## Control of strain normal to the plane in Si4Sn (R3m) by biaxial strain in the (0001) plane

This section searches for the biaxial strain in the (0001) plane that gives Si4Sn (R3m) a strain normal to the plane of -1.1 %, with a tolerance of 0.1 %. All runs use PBEsol, as implemented in the unnamed plane-wave code. The available settings are limited to -2.4, -1.2, +1.2 and +2.4 %.

The first run, at +1.2 %, gives -0.5 %. Given that a crystal that is stretched in a plane usually gets thinner across it and that the present value is too high, the next run uses +2.4 %. Its result is -1.1 %. With this result inside the tolerance, the search is complete after two runs.